Our task is to find the pressure for which the volume per atom of Si (R-3) comes to 17.3 Å³, allowing a deviation of 0.1 Å³. The calculations are done with PBE in GPAW. The available settings are 0, 2.5, 5 and 7.5 GPa. Any answer therefore has to be one of these values.

The first run, at 0 GPa, gives 18.3 Å³. The result so far is too high. Since pressure lowers the volume per atom, the next setting should lie on the side that corrects this, so we ran 5 GPa, which gave 17.3 Å³. This meets the target within the tolerance, and the search stops here. All together, two runs were made.